This search covers 11 films that contain vanadium and targets a density of states near the Fermi level of 0.57 states/eV per atom within 0.02 states/eV per atom. The density of states near the Fermi level is calculated for each candidate in turn, with PBE in the unnamed code. Earlier calculations give the mean nearest-neighbour distance of each candidate, listed below.

```
candidate       crystal structure                    film  mean nearest-neighbour distance (Å)
V2SeO3(100)                     –  9 Å, Se at the surface                                 1.94
TiVSi4(010)                  Amm2                   5.2 Å                                 2.48
LiLaVO4(100)               P4/nmm                   3.8 Å                                 1.93
HfVSi4(010)                  Amm2                   5.4 Å                                 2.50
HfVN2(11-20)                P-6m2                   8.9 Å                                 2.05
Sc2VN3(10-10)               P-3m1                   8.0 Å                                 2.04
TiV3O8(001)                  Immm                   9.8 Å                                 1.87
Zr2VN3(10-10)                   –   8 Å, V at the surface                                 2.18
VO2(100)                 P4_2/mnm                   6.9 Å                                 1.84
TiVCo2Si2(100)             Pmn2_1                   7.2 Å                                 2.31
VMoN2(10-10)             P6_3/mmc                   7.3 Å                                 2.05
```

In earlier results for films that contain vanadium, candidates with a larger mean nearest-neighbour distance were mostly those with a higher density of states near the Fermi level. This informs which one we try next.

1. Our first calculation, for VO2(100), yields 0.41 states/eV per atom.
2. Since the value falls short, we try Sc2VN3(10-10), whose mean nearest-neighbour distance is larger at 2.04 Å. It gives 0.46 states/eV per atom.
3. Drawing a straight line through the latest two results gives a mean nearest-neighbour distance of about 2.48 Å. We calculate TiVSi4(010) (2.48 Å) and obtain 0.78 states/eV per atom.
4. A linear estimate from the last two points suggests a mean nearest-neighbour distance near 2.19 Å. Of those left, Zr2VN3(10-10), at 2.18 Å, comes closest and yields 0.60 states/eV per atom.
5. To bring the value down, the search moves to a smaller mean nearest-neighbour distance and takes HfVN2(11-20) (2.05 Å), which gives 0.57 states/eV per atom.

The search ends here, since this crystal is the one that matches 0.57 states/eV per atom.